**How the mean nearest-neighbour distance of HfTeSe (single layer) responds to biaxial strain in its plane**

The aim is to find the biaxial strain in its plane at which the mean nearest-neighbour distance of HfTeSe (single layer) reaches 2.726 Å, within 0.001 Å. Calculations with PBEsol in VASP 6.6.1 answer this. Calculations could be carried out at -1, 0, +1 and +2 % and at no other settings.

Run one is at 0 %, with a result of 2.719 Å. The value obtained so far is too low. Since stretching a crystal usually moves its atoms apart, the search moves to +1 %. This run gives 2.726 Å. The result is within the tolerance. No further runs are needed.